A screen of crystals with the cubic perovskite structure for a target net spin moment per atom

Among 9 crystals with the cubic perovskite structure, we look for one with a net spin moment per atom of 0.39 μB, within 0.03 μB, calculating the net spin moment per atom with r2SCAN+rVV10 in VASP 6.6.1 for one candidate at a time. The volume per atom of each candidate is known from earlier calculations and is listed below.

```
candidate  volume per atom (Å³)
KCoF3                    12.962
BaRuO3                   13.048
KNiF3                    12.679
RuBiO3                   12.274
SrMnO3                   10.892
SrCrO3                   11.081
VAlO3                     9.221
MnBiO3                   11.501
LaFeTe3                  28.571
```

Among crystals with the cubic perovskite structure, a larger volume per atom has mostly gone together with a larger net spin moment per atom in earlier results. This trend guides which candidate we try next. For BaRuO3, the first candidate, we obtain 0.46 μB. To bring the result down, we pick a crystal with a smaller volume per atom, namely SrCrO3 (11.081 Å³), and obtain 0.00 μB. A linear estimate from the two latest results points to a volume per atom around 12.749 Å³, and KNiF3 (12.679 Å³) is the nearest candidate still left. It gives 0.40 μB. That result lies within the tolerance, which makes this crystal the one sought. The search took three runs in total.